Our goal was a band gap of 1.762 eV, within 0.100 eV, for MgZnO2 (P3m1). The question was which share of Mg replaced by Cd gave this, and we found out by calculation with r2SCAN+rVV10 in the unnamed code. We restricted ourselves to 0, 33.3, 66.7 and 100 %, because no calculations could be carried out at any other setting.

The first run, at 0 %, gave 2.287 eV. We had started at one end of the range, and the result there was already too high. Because no setting lay further out on that side, the search could only continue in the other direction. The next run used 66.7 % and returned 1.105 eV. Using a linear estimate from the last two runs, we expected the target at about 30 %. The run at 33.3 %, the nearest available setting, gave 1.724 eV. That was close enough, and the search ended here.